The question was at which biaxial strain in the (100) plane the in-plane stress of MgZnSe2 (Cm) reached -0.7 GPa, within 0.1 GPa. It was answered with r2SCAN calculations in VASP 6.6.1. Runs were available for -1.6, -0.8, +0.8 and +1.6 %, and only for these.

The search began at +1.6 %, which gave 1.4 GPa.

It is known that more stretching needs more tensile stress. With the value too high, -0.8 % was chosen next and gave -0.7 GPa.

This was within the tolerance, and the search ended after two runs.